This search seeks the pressure for which B2SbAs (P-4m2) has a mean nearest-neighbour distance of 2.17 Å, with a tolerance of 0.01 Å. Each run is a PET-OMat-S calculation performed in UPET 0.3.1. Within this study, a crystal can be evaluated at 0, 4, 8 and 12 GPa only.

The search begins at 8 GPa, where the result is 2.11 Å.

So far the value is too low. It is known that pressure usually brings the atoms closer together. The search therefore moves to 0 GPa, and the result is 2.16 Å.

The target is reached at 0 GPa, where the calculated value is 2.16 Å.